Using PET-OMat-S in UPET, we search for the biaxial strain in the (11-20) plane at which the in-plane stress of Bi (R-3m) lies within 0.1 GPa of −0.9 GPa. In this exercise the calculations can be carried out only at the settings -1.6, -0.8, +0.8 and +1.6 %, so the answer must be chosen from among these values.

A first calculation at +0.8 % yields 0.4 GPa. At this stage the value is too high. It is known that more stretching needs more tensile stress, and so the setting −0.8 % should bring the value closer to the target. The run gives −0.4 GPa. From a linear estimate through the last two runs, the target should lie near −1.80 %. The closest setting on offer is −1.6 %, which gives −0.9 GPa. Since this is close enough to the target of −0.9 GPa, no further runs are needed.

The runs discussed so far are gathered here, listed in the order in which they were performed.

\begin{tabular}{lr}
\hline
strain (\%) & in-plane stress (GPa) \\
\hline
0.8 & 0.4 \\
-0.8 & -0.4 \\
-1.6 & -0.9 \\
\hline
\end{tabular}